We search 10 crystals of space group Imm2 that contain molybdenum for a mean nearest-neighbour distance of 2.51 Å, with a tolerance of 0.02 Å, calculating one candidate at a time with PBEsol in VASP. The table below lists the mean atomic mass of each candidate, which is already known.

| candidate | mean atomic mass (u) |
|---|---|
| Ta5MoC3N3 | 89.90 |
| HfNbMoN3 | 68.23 |
| W2MoN3 | 84.28 |
| TaCo2Ru2Mo | 99.48 |
| Ta3WMoC5 | 88.27 |
| NiPtMo | 116.57 |
| HfNbW2Mo2 | 138.50 |
| TaNbMoC3 | 67.64 |
| ZrMoP2 | 62.28 |
| VMoSn2O8 | 42.69 |

Previous work on crystals of space group Imm2 that contain molybdenum shows that a higher mean atomic mass mostly comes with a larger mean nearest-neighbour distance, which gives us a sensible order in which to try the candidates.

First, HfNbMoN3 is calculated, giving a mean nearest-neighbour distance of 2.15 Å. To bring the value up, we pick a crystal with a higher mean atomic mass: NiPtMo, at 116.57 u. This gives 2.62 Å. From a straight line through the two most recent results, we need a mean atomic mass of about 105.26 u. TaCo2Ru2Mo, with 99.48 u, is the closest of the remaining candidates and gives 2.52 Å. The target of 2.51 Å is met within the tolerance, so this is the crystal we wanted.